Using PBE in Quantum ESPRESSO, we look for the biaxial strain in the (001) plane at which the mean nearest-neighbour distance of AlGaInP3 (Imm2) comes to 2.4160 Å, with a tolerance of 0.0020 Å. For this question, the available settings are -2, -1, 0, +1 and +2 %, and we cannot compute any values in between.

We begin with a run at +1 %, which gives 2.4322 Å. So far the result is too high. We know that stretching a crystal usually moves its atoms apart. This points to 0 %, which yields 2.4233 Å. We fit a straight line to the last two runs and find the target at roughly −0.8 %. Running at −1 %, the nearest available setting, gives 2.4146 Å. Since the value is within the tolerance, the search ends.